The minimum direct gap of GeSnO4 (C2) should come to 1.439 eV, within 0.010 eV. The question is which pressure achieves this. Runs with PBEsol in Quantum ESPRESSO are used to find out. Only 0, 2.5, 5 and 7.5 GPa can be used. Other settings are not available for runs.

The search starts at 0 GPa. The result is 2.509 eV. The first run used the setting at one end of the range. Its value was too high. Only settings on one side remain. The next run uses 5 GPa. It gives 1.396 eV. The results at 0 GPa and 5 GPa bracket the target. So 2.5 GPa, which lies between, is tried next. It gives 1.433 eV. This is within the tolerance. The search ends.